**A target elastic constant C13 among crystals of space group I4/mmm that contain selenium**

Search among 9 crystals of space group I4/mmm that contain selenium for an elastic constant C13 of 31.50 GPa, within 2.00 GPa. Each candidate is calculated separately with PBEsol, using VASP. Previous calculations provide the formation energy of all candidates. They are collected in the following table.

```
candidate  formation energy (eV/atom)
BaAg2Se2                       −0.880
BaAu2Se2                       −0.680
Li6SeS2                        −1.321
Pb5Se4S                        −0.538
BaCu2Se2                       −0.897
Sb2SeO2                        −0.973
MgPb2SeS2                      −0.771
Sn4PbSe5                       −0.468
Ge3Te2Se                       −0.115
```

In earlier results for crystals of space group I4/mmm that contain selenium, the formation energy and the elastic constant C13 mostly move in opposite directions: a higher formation energy, a lower elastic constant C13. This trend guides the search among the candidates.

We start with Ge3Te2Se. The result is 1.32 GPa. Too low. Next is a crystal with a lower formation energy, namely BaAu2Se2 (−0.680 eV/atom), which gives 55.96 GPa. Fitting a straight line to the last two results gives a formation energy of roughly −0.427 eV/atom. Of those left, Sn4PbSe5 (−0.468 eV/atom) is nearest, and its value is 11.46 GPa. The linear estimate from the last two results is a formation energy of about −0.563 eV/atom. The closest remaining candidate is Pb5Se4S, at −0.538 eV/atom, which gives 12.38 GPa. After four runs, the search stops here. The rule and the results so far place the formation energy of the wanted crystal between −0.680 eV/atom and −0.538 eV/atom. No untried candidate has a formation energy in that range. The closest value came from Pb5Se4S, with 12.38 GPa.